Runs with WC in GPAW 26.7.0 are made on 10 crystals that contain potassium, one candidate at a time, to find one with a minimum direct gap of 1.024 eV to within 0.100 eV. From earlier work, the formation energy of each candidate is as follows.

| candidate | structure | formation energy (eV/atom) |
|---|---|---|
| KMgBi | P4/nmm | −0.52 |
| KCaBi | P4/nmm | −0.73 |
| KInSe2 | P-4m2 | −0.77 |
| KPH2SO3 | Cm | −1.55 |
| K2TaNbO6 | P4/mmm | −2.67 |
| KNbO3 | P4mm | −2.62 |
| KLuS2 | R-3m | −1.90 |
| KPTeH2O3 | Cm | −1.39 |
| KSnSb | P6_3mc | −0.33 |
| KPH2SeO3 | Cm | −1.49 |

As a guide: in earlier results for crystals that contain potassium, a higher formation energy usually came with a smaller minimum direct gap. The first candidate is KLuS2, and its minimum direct gap comes out as 2.988 eV. Too high. Moving to a higher formation energy, we try KInSe2 (−0.77 eV/atom), which gives 0.964 eV. This is the crystal we were looking for, so the search stops here.